For BaMnAsCl (Cm) I look for the biaxial strain in the (001) plane that brings the band gap to 1.92 eV within 0.01 eV. The runs are HSE06 calculations done in VASP 6.6.1. Before these calculations I relaxed the crystal structures with a different method, rev-vdW-DF2. Only the settings 0, +1.2, +2.4 and +3.6 % are open to calculation.

The run at 0 % comes first and gives 1.73 eV. I began at an extreme setting, and the value came out too low. That leaves the settings on a single side, and of these I take +1.2 % next. The result is 1.83 eV. A straight line through the last two runs reaches the target at about +2.3 %. The nearest setting available is +2.4 %, which gives 1.93 eV. This is within the tolerance, so I stop here.